**Selecting among crystals of space group Cmcm by mean nearest-neighbour distance**

The search covers 15 crystals of space group Cmcm and stops at one whose mean nearest-neighbour distance is 2.830 Å, within 0.040 Å. Calculations use PBEsol in VASP, one candidate per run. The mean atomic mass of each candidate is already known and is listed below.

```
candidate  mean atomic mass (u)
Rh3Te2                    112.8
Ag2AuI3                   132.2
Ba2ZrTiO6                  51.0
V3Ru                       63.5
Li4GeO4                    18.3
Pb2O3                      92.5
CaGe                       56.4
BaSn2S3                    78.5
Fe2PbS3                    69.2
Ti3O5                      27.9
Cu2AuSn                   110.7
TaCoCu                    101.1
MgSeO4                     27.9
ZrSi2                      49.1
MgAl2Cu                    35.5
```

In crystals of space group Cmcm, the mean nearest-neighbour distance is mostly larger when the mean atomic mass is higher, as earlier results show. The search uses this trend to pick candidates.

For Ba2ZrTiO6, the first candidate, the result is 2.170 Å.

Too low. The next candidate, Cu2AuSn, has a higher mean atomic mass of 110.7 u and gives 2.685 Å.

The last two results define a straight line that meets the target at a mean atomic mass of about 127.5 u. The nearest remaining candidate, Ag2AuI3 at 132.2 u, yields 2.824 Å.

The value meets the target 2.830 Å within the tolerance, so this crystal is the result of the search.